Here we have 16 crystals of space group Imm2, and we want the one whose formation energy is -2.58 eV/atom, give or take 0.10 eV/atom. The formation energy of each candidate gets calculated with PBEsol in GPAW 26.7.0, one after the other. Here is the volume per atom for every candidate, taken from earlier calculations:

\begin{tabular}{lr}
\hline
candidate & volume per atom (Å³) \\
\hline
MgZn2CdGe2O8 & 11.11 \\
TaWN2 & 10.34 \\
Ge7Sn3 & 26.22 \\
HfSi2GeO8 & 9.54 \\
CaHfAl2O6 & 9.97 \\
MnCd2S3 & 23.26 \\
BaSc2TiO6 & 12.58 \\
Sc2GeTeSeS2 & 22.65 \\
BiAs3Te4Se2 & 25.96 \\
GaIn2BiSb2 & 33.39 \\
HfWGeSnO8 & 11.79 \\
CsRbPdBr5Cl & 31.08 \\
Al5As3P2 & 21.94 \\
VNiPt & 12.70 \\
SiGe7Sn2 & 24.77 \\
ZrHfCr2W2 & 16.27 \\
\hline
\end{tabular}

Because earlier results for crystals of space group Imm2 show a larger volume per atom mostly paired with a higher formation energy, the volume per atom guides which candidate to try.

Starting with SiGe7Sn2, we get a formation energy of 0.04 eV/atom. That is too high, so a crystal with a smaller volume per atom comes next: HfSi2GeO8, with a volume per atom of 9.54 Å³. It gives -2.55 eV/atom. This is the crystal that meets -2.58 eV/atom, and we stop.